PBE0@PBE calculations in GPAW 26.7.0, one candidate at a time, seek a band gap of 3.139 eV (within 0.100 eV) among 13 crystals that contain tin. The structures used here are those relaxed with PBEsol.

The table gives the mean atomic mass, already known, for every candidate.

| candidate | mean atomic mass (u) |
|---|---|
| Si2SnC3 (Cmc2_1) | 35.2 |
| ZnCd3Sn2O8 (Pm) | 54.9 |
| MgCd3Sn2O8 (Pm) | 51.9 |
| TaAlSn2O6 (P4/mmm) | 54.1 |
| ZrSi4GeSn2O16 (Fmmm) | 32.1 |
| MgSnO3 (R32) | 38.2 |
| Sn2CN4 (Aea2) | 43.6 |
| CdSnO3 (Pnma) | 55.8 |
| Na2CdSnSe4 (C2/m) | 74.1 |
| SnSiO4 (P321) | 35.1 |
| Ge2SnO6 (C2) | 40.0 |
| Si3GeSn2N8 (Pm) | 36.2 |
| GeSnS2 (Cmc2_1) | 63.9 |

In earlier results for crystals that contain tin, the band gap is mostly smaller where the mean atomic mass is higher. Candidates are chosen accordingly. The search starts with Si3GeSn2N8, whose band gap comes out as 4.015 eV. Too high, hence a higher mean atomic mass. Sn2CN4, at 43.6 u, gives 3.589 eV. A straight line through the last two points calls for a mean atomic mass of about 51.4 u. MgCd3Sn2O8, whose mean atomic mass is 51.9 u, comes nearest and gives 3.133 eV. With the result inside the tolerance of the target, this crystal is the one sought. The search took three runs.